For GaInP2 (P-4m2) I wanted the biaxial strain in the (001) plane at which the band gap reaches 0.69 eV, within 0.01 eV. I searched for it with PBE calculations in ABINIT. Runs can be done at -1.5, 0, +1.5 and +3 % and at no other setting.

My first run was at −1.5 %. It gave 0.79 eV. My first run used a setting at one end of the available range, and its value was already too high. That left only the settings on one side, so I ran +1.5 % next, which gave 0.67 eV.

The target is enclosed by the results at −1.5 % and +1.5 %, so the next run was at 0 %. That gave 0.73 eV. No setting met the tolerance. The target of 0.69 eV lies between the results for 0 % and +1.5 %, which are neighbouring settings, but neither result is close enough. The closer of the two is +1.5 %, at 0.67 eV. A straight line between the two results reaches the target at about +1.0 %.